At which biaxial strain in the (100) plane does the volume per atom of TiO2 (I4_1/amd) come to 11.172 Å³, within 0.020 Å³? Calculations with PBEsol, carried out in the unnamed code, are used to answer this. The settings for which runs can be made are limited to -3, -2, -1 and 0 %. Values between or beyond these cannot be calculated.

A first run is made at 0 %. It gives 11.312 Å³. The result so far is too high, and since stretching a crystal usually gives it more volume, the setting -1 % is the appropriate next step. It gives 11.181 Å³. The target is thus met within the tolerance, and the search concludes after two runs.